The question addressed is which of 12 crystals that contain indium has a density of 4.58 g/cm³, within 0.20 g/cm³. The density is calculated one candidate at a time with PET-OMat-S in UPET 0.3.1. Each candidate is listed below with its mean atomic mass, which was known beforehand.

```
candidate,structure,mean atomic mass (u)
AlIn3P4,R3m,62
Al7InN8,P3m1,26
Al5InAs6,P3m1,58
InNi3Cu3Sn,Pmm2,75
GaIn4Sb5,Imm2,114
Al4In2P5N,Cm,42
In7Pd3,Im-3m,112
Mn3In2Re3C2,P-4m2,98
AlGa3In2N6,Cm,46
Al2GaInP4,P-4m2,45
AlIn2SbP2,P3m1,73
Al2GaIn,Pm,60
```

Earlier results for crystals that contain indium show that those with a higher mean atomic mass mostly have a higher density. This trend is used to guide the choice of candidates.

1. A first calculation was made for GaIn4Sb5, giving 5.37 g/cm³.
2. The last result lies above the target, which points to a crystal with a lower mean atomic mass. In7Pd3, at 112 u, produces 8.37 g/cm³.
3. The result for In7Pd3 moved away from the target, against the rule of thumb, so the mean atomic mass is evidently not all that counts. The search was continued. Since the result was too high, InNi3Cu3Sn was chosen next for its lower mean atomic mass of 75 u. A value of 8.08 g/cm³ was obtained.
4. That is too high, so the next candidate should have a lower mean atomic mass: Al2GaInP4, with a mean atomic mass of 45 u. It gives 3.40 g/cm³.
5. According to a straight line through the last two results, a mean atomic mass of about 53 u is needed. The nearest remaining candidate, Al5InAs6 (58 u), gave 3.95 g/cm³.
6. A straight line through the last two results puts the target at a mean atomic mass of about 73 u. Of the remaining candidates, AlIn2SbP2 comes nearest (73 u), and it gave 4.46 g/cm³.

Since this crystal meets the target, it is taken as the result of the search, which required six runs.